Goal: a maximum zone-centre phonon frequency without LO shift of 300 cm⁻¹ for TiN (rock salt), within 1 cm⁻¹, by tuning the strain along [111] under uniaxial stress. Calculations: GFN1-xTB in tblite. For this, I am restricted to runs at -3.6, -2.4, -1.2 and 0 %.

I started at 0 % and got 286 cm⁻¹.

My starting point was already at the end of the range, and the result there was too low. That leaves only one direction to go, so the next run was -2.4 %, which gave 295 cm⁻¹.

By a straight line through the last two results, the target lies at about -3.7 %. I ran the nearest setting, -3.6 %, and got 300 cm⁻¹.

Close enough to 300 cm⁻¹. Search done.